LDA calculations in the unnamed plane-wave code locate the uniaxial strain along z that gives InP (zinc blende) a volume per atom of 25.10 Å³, within 0.05 Å³. We can run calculations only at -3, -2.5, -2, -1.5, -1, -0.5, 0, +0.5, +1, +1.5, +2, +2.5 and +3 %.

At 0 %, the first run yields 24.73 Å³. The current result is too low, and stretching a crystal usually gives it more volume. The search therefore tries +2.5 % next and obtains 25.35 Å³.

A straight line through the last two runs reaches the target at about +1.49 %. The nearest available setting is +1.5 %, which gives 25.10 Å³. That meets the target of 25.10 Å³ within the tolerance, and the search stops.

The table below lists every run described above, in the order we made them.

| strain (%) | volume per atom (Å³) |
|---|---|
| 0 | 24.73 |
| 2.5 | 25.35 |
| 1.5 | 25.10 |